**A target density among crystals of space group Pa-3**

Using rev-vdW-DF2 in VASP, I calculate the density of one candidate at a time until one of 12 crystals of space group Pa-3 reaches 8.27 g/cm³, within 0.30 g/cm³. For every candidate I already know the mean atomic mass, as the following table shows.

| candidate | mean atomic mass (u) |
|---|---|
| RuS2 | 55 |
| MoTe2 | 117 |
| SiSe2 | 62 |
| CrS2 | 39 |
| MnTe2 | 103 |
| GeS2 | 46 |
| HfTe2 | 145 |
| PtSb2 | 146 |
| ReTe2 | 147 |
| NbS2 | 52 |
| N | 14 |
| TiS2 | 37 |

Among crystals of space group Pa-3, a higher mean atomic mass mostly goes with a higher density, as earlier results show. This tells me which candidate to try. The first candidate is CrS2. Its density comes out as 4.19 g/cm³. The result lies below the target. Next I take MnTe2, with a higher mean atomic mass of 103 u, and obtain 7.17 g/cm³. If I draw a straight line through the last two results, the target falls at a mean atomic mass of about 127 u. The closest remaining candidate is MoTe2, at 117 u, and it yields 7.67 g/cm³. A straight line through the last two results puts the target at a mean atomic mass of about 134 u. Of the crystals left, HfTe2 comes nearest, with 145 u, and it gives 8.15 g/cm³. With this crystal I have found the one with 8.27 g/cm³, after four runs in all.